Using PBEsol in Quantum ESPRESSO, we determine the pressure at which Mg2Si (antifluorite) attains an elastic constant C44 of 52.0 GPa, to within 0.4 GPa. We compute this quantity only at 0, 1.5, 3 and 4.5 GPa.

The search begins at 0 GPa, which yields 46.2 GPa.

Because the first run sits at an extreme setting and its value falls short of the target, every remaining candidate lies on one side. The next run uses 3 GPa and yields 51.8 GPa.

The result meets the tolerance, and no further runs are needed.